### Data for films with (100) faces: locating a given ionisation energy

Calculations with PBE in CP2K 2026.2 are used to find, among 11 films with (100) faces, one whose ionisation energy is 4.9 eV within 0.2 eV. Candidates are taken one at a time. The geometries were taken from an earlier relaxation with PBEsol.

The following table lists the band gap of the candidates, drawn from calculations carried out earlier.

\begin{tabular}{lrrr}
\hline
candidate & crystal structure & film & band gap (eV) \\
\hline
RbAuO2(100) & Cmcm & 9.4 Å & 1.093 \\
WO3(100) & P4/ncc & 10.5 Å & 1.458 \\
Sn2Pb3Te4Se(100) & I4mm & 4.5 Å & 0.975 \\
NbAlO4(100) & C2/m & 17.4 Å & 3.164 \\
YTaO4(100) & P2\_1 & 15.3 Å & 2.921 \\
SiGe3Sn2(100) & Imm2 & 4.2 Å, H-capped & 1.147 \\
Si2GeC(100) & Pmn2\_1 & 8.5 Å & 0.356 \\
BaSrTiO4(100) & I4mm & 7.9 Å & 2.384 \\
TiO2(100) & P2\_1/c & 14.1 Å & 2.271 \\
TiSiO4(100) & Pmn2\_1 & 8.4 Å & 2.204 \\
YSc4N5(100) & C2/m & 13.9 Å & 0.270 \\
\hline
\end{tabular}

Previous work on films with (100) faces shows that a larger band gap usually goes with a higher ionisation energy. Within films with (100) faces, this serves as a guide when choosing which candidate to calculate.

1. The first calculation, for Sn2Pb3Te4Se(100), yields 4.6 eV.
2. That falls short, so the next candidate is SiGe3Sn2(100), with a larger band gap of 1.147 eV. The calculation gives 4.8 eV.

Being within the tolerance, this crystal satisfies the search, and no further candidates are examined.